Selecting from crystals that contain aluminium by melting point

Using r2SCAN in VASP, we calculate the melting point of 9 crystals that contain aluminium one at a time until one comes to 1709.41 K, within 40.00 K. Melting was simulated with a machine-learned potential, and the result corrected to r2SCAN.

We already have the formation energy for each candidate from previous calculations:

```
candidate            formation energy (eV/atom)
LiAl (Fd-3m)                            -0.2089
HfAl3 (I4/mmm)                          -0.4372
LaAl2 (cubic Laves)                     -0.5485
HfAl (Cmcm)                             -0.4538
AlP (zinc blende)                       -0.7483
AlNi (CsCl type)                        -0.6985
ZrAl (Cmcm)                             -0.5289
Al3Cu2 (P-3m1)                          -0.1932
TiAl (Cmcm)                             -0.4003
```

The choice is guided by what earlier results show for crystals that contain aluminium, namely that a higher formation energy mostly comes with a lower melting point. We start with LiAl, whose melting point comes out as 974.64 K. The result lies below the target. We therefore move to ZrAl, with a lower formation energy of -0.5289 eV/atom, and obtain 1695.74 K. This result is within the tolerance of the target value, so the search stops, having needed two runs.